The question is which biaxial strain in the (001) plane brings the strain normal to the plane of NiRu3 (Pmm2) to -1.100 % within 0.100 %. It is answered by runs with PBEsol in GPAW 26.7.0. Runs are possible only at -1.5, -0.75, +0.75 and +1.5 %.

The first run is at -0.75 % and gives 0.589 %. So far the value is too high. It is known that a crystal that is stretched in a plane usually gets thinner across it. This points to +1.5 % as the next setting. The result is -1.080 %. This meets the target of -1.100 %. The search took two runs.